The question here is which of 8 crystals of space group P4/mmm has a density of 3.423 g/cm³, within 0.100 g/cm³. The density was calculated with PET-OMat-S in UPET 0.3.1, for one candidate at a time.

The mean atomic mass of every candidate is known in advance and is listed below.

```
candidate	mean atomic mass (u)
LaInN2	70.44
Mg6SbPN2	32.66
Mn6GaGe	59.00
MnGa2Fe	62.56
CuW	123.69
TaAl3Ni2	63.21
SrCaZr2O6	40.61
KGdIr2Se6	105.46
```

Earlier results for crystals of space group P4/mmm show that those with a higher mean atomic mass mostly have a higher density. We use this to guide the choice of candidates.

A first calculation for CuW gives 14.618 g/cm³. The value lies above the target. A crystal with a lower mean atomic mass is therefore next: SrCaZr2O6, whose mean atomic mass is 40.61 u. It gives 4.701 g/cm³. Since the result is too high, we moved to a lower mean atomic mass and calculated Mg6SbPN2 (32.66 u), obtaining 3.447 g/cm³. With this result, the crystal is identified after three runs.